Searching crystals that contain thallium for a target volume per atom

Here the aim was a volume per atom of 21.90 Å³, within 0.80 Å³, among 14 crystals that contain thallium. Each candidate was calculated in turn at the PBEsol level in GPAW. The mean atomic mass of each candidate is already known and listed below.

```
candidate    structure  mean atomic mass (u)
TlPbBr3           Pnma                   130
AlTlSe2         I4/mcm                    97
Tl2PbSe3          C2/m                   142
TiTl2F6          P-3m1                    63
TlAsS2            R-3m                    86
Tl3Br2Cl         P-6m2                   135
Sc3TlB           Pm-3m                    70
HfAlTlBi2        P-4m2                   166
RbTl2BiI6        Fm-3m                   146
Ga2Tl2Te3Se       Fmm2                   126
AlGaTl2Se4       I-42m                   103
Li6Tl5Cd          P3m1                    98
InTlB2O6           R-3                    44
NaTlO2            R-3m                    65
```

The choice of the next candidate was based on earlier results for crystals that contain thallium, in which a higher mean atomic mass mostly accompanies a larger volume per atom.

We began with Tl3Br2Cl, whose volume per atom comes out as 33.62 Å³. With the value above the target, we turned to AlTlSe2, whose mean atomic mass is lower at 97 u, giving 25.18 Å³. Assuming a linear relation between the last two points, the target corresponds to a mean atomic mass of roughly 82 u. Among the candidates left, TlAsS2 is closest at 86 u, and it yields 21.94 Å³. The search among crystals stopped here, with the sought crystal identified after three runs.